**Screening crystals that contain manganese by maximum instantaneous d-shell moment**

One at a time, candidates from 16 crystals that contain manganese are calculated with PBEsol+DMFT in w2dynamics 1.1.5 on the bands of Quantum ESPRESSO 7.5 until one shows a maximum instantaneous d-shell moment of 2.731 μB, within 0.090 μB. The crystal structures had been relaxed beforehand with PBEsol. DMFT describes the paramagnet at 600 K. The maximum lasting d-shell moment of every candidate is known from previous calculations and is collected in the following table.

```
candidate	structure	max. lasting moment of a d shell (μB)
MnAl2Si	P6_3/mmc	0.25
MnAlPt	P6_3/mmc	3.48
Mn3Ni2Pt	Pmma	3.73
MnSi	P2_13	0.63
Mn3Si	Pm-3n	0.72
MnCo5Pt2	I4/mmm	3.31
Mn5CoSn6	Immm	2.38
BaMnAsF	P4/nmm	4.54
CaMn2P2	P-3m1	1.75
TiMnRhGe	F-43m	0.12
Mn2C	I4/mcm	0.51
MnFe3Co2	P-3m1	2.02
Mn6AlGa	P4/mmm	1.58
MnFeRhSi	F-43m	3.38
MnFe3	Fm-3m	1.90
RbMnBi	P4/nmm	3.93
```

The choice of candidates rests on earlier results for crystals that contain manganese: in these, a larger maximum lasting d-shell moment usually comes with a larger maximum instantaneous d-shell moment.

The calculation for the first candidate, TiMnRhGe, yields 1.796 μB.

Since the value is too low, CaMn2P2 is chosen next for its larger maximum lasting d-shell moment of 1.75 μB. It yields 2.534 μB.

A straight line through the last two results puts the target at a maximum lasting d-shell moment of about 2.19 μB. Among the crystals left, MnFe3Co2 comes nearest, with 2.02 μB, and it gives 2.721 μB.

It is thus the crystal that was looked for.